## Search over biaxial strain in the (001) plane for a wanted density of WSi2 (I4/mmm)

The biaxial strain in the (001) plane at which the density of WSi2 (I4/mmm) reaches 9.708 g/cm³, within 0.010 g/cm³, was determined by calculations with PBE in VASP. Runs can only be carried out at the following settings: -0.5, 0, +0.5 and +1 %.

A value of 9.794 g/cm³ was obtained from the first run, at -0.5 %. It is known that stretching a crystal usually lowers its density. With the current value too high, the search was therefore moved to 0 %, where 9.714 g/cm³ was found. The tolerance is met by this value, so the search was concluded.